For HgCl2 (Pnma), the aim is to find the biaxial strain in the (100) plane at which the minimum direct gap becomes 5.49 eV, within 0.02 eV. This was done with RS-DDH, using VASP 6.6.1. The relaxation of the structures was done separately, with HSE06+D3, before these calculations. Keep in mind that we can run it at 0, +1.5, +3 and +4.5 %, and at no other setting.

At 0 %, the first calculation gave 5.37 eV.

The first run was at one end of the available settings, and its result came out too low. That leaves only the settings on one side, so the next run used +3 %, which gives 5.59 eV.

Drawing a straight line through the last two results puts the target at roughly +1.6 %. The closest setting I could use was +1.5 %, and it gave 5.48 eV.

That meets the target within the tolerance, so there was no need to go further. In all, the search used three runs.